Selecting one of the crystals that contain phosphorus by its band gap

One at a time, candidates from 9 crystals that contain phosphorus are calculated with HSE06@PBE in GPAW 26.7.0, until one shows a band gap of 1.229 eV within 0.080 eV. Structural relaxation was done beforehand with r2SCAN, a different method from that of the calculations themselves.

For each candidate, the mean atomic mass is already known:

| candidate | structure | mean atomic mass (u) |
|---|---|---|
| Zn2PHS5 | P-1 | 36 |
| Li3P | P6_3/mmc | 13 |
| Al2Ga4As3P3 | P3m1 | 54 |
| GaInAsP | Pmn2_1 | 73 |
| AlGa3InBP6 | P1 | 46 |
| Ga3InAsP3 | Cm | 61 |
| Ca2PH3O6 | P-62m | 18 |
| Al3Ga3As2P4 | Pmm2 | 47 |
| ZnSiAsP | Cc | 50 |

Among crystals that contain phosphorus, a higher mean atomic mass has mostly gone with a smaller band gap in earlier results, and the search uses this as a guide. The search starts with Li3P, whose band gap comes out as 1.333 eV. Too high, so Ca2PH3O6 is tried next, with a higher mean atomic mass of 18 u. Its result is 3.425 eV. The result for Ca2PH3O6 does not follow the rule of thumb and lies further from the target. Other factors besides the mean atomic mass play a part, and the search goes on. Since the value is too high, the search turns to a higher mean atomic mass, choosing GaInAsP (73 u). It gives 1.190 eV. This is the crystal the search was looking for, found after three runs.